Search over share of Sn replaced by C for the target lattice parameter a of SiSn (P-6m2)

At what share of Sn replaced by C does the lattice parameter a of SiSn (P-6m2) reach 3.6732 Å, within 0.0900 Å? Calculations with SevenNet-l3i5 in SevenNet 0.13.0 were used to find out. Calculations are available only at the following settings: 0, 33.3, 66.7, 83.3 and 100 %.

Starting from 83.3 %, the first result is 3.2559 Å.

The result lies below the target. To learn which way to move, a second run was made at 100 %, and it gives 3.1068 Å.

From the last two runs, a linear estimate places the target at about 37 %. At 33.3 %, the closest available setting, the result is 3.8834 Å.

A straight-line estimate through the last two runs lands at about 51 %. Since 66.7 % is the nearest available setting, that was run next, giving 3.4388 Å.

The search ends without a match. Settings 33.3 % and 66.7 % sit next to each other and bracket the target of 3.6732 Å, yet both miss it by more than the tolerance. Of the two, 33.3 % comes closest at 3.8834 Å, and linear interpolation puts the target at roughly 49 %.